The aim here is to find the biaxial strain in the (010) plane for which ScInCu2O4 (C2/m) has a volume per atom of 13.262 Å³, within 0.030 Å³, using SevenNet-l3i5 calculations in SevenNet. Runs are limited to -4.5, -3, -1.5 and 0 %, and no intermediate settings are available.

A first calculation is made at 0 % and gives 13.624 Å³.
Physically, stretching a crystal usually gives it more volume. As the value so far is too high, the next run was made with -3 %, which yields 13.258 Å³.
The result is within the tolerance of the target value, so no further runs are needed.
Interpolated between the calculated points, 13.262 Å³ is reached at about -2.97 %.